At which strain along [001] under uniaxial stress does the volume per atom of Si2C3 (I-4m2) reach 9.544 Å³, within 0.020 Å³? Calculations with Tersoff in LAMMPS 22 Jul 2025 answer this. The choice is limited to -2.4, -1.2, 0, +1.2 and +2.4 %, since runs are possible only there.

Starting at 0 %, the value is 9.447 Å³. +2.4 % comes next and gives 9.666 Å³. It was chosen because the value so far is too low and stretching a crystal usually gives it more volume. A linear estimate from the last two runs puts the target near +1.1 %. The closest available setting is +1.2 %, which gives 9.557 Å³. This meets the target of 9.544 Å³ within the tolerance after three runs.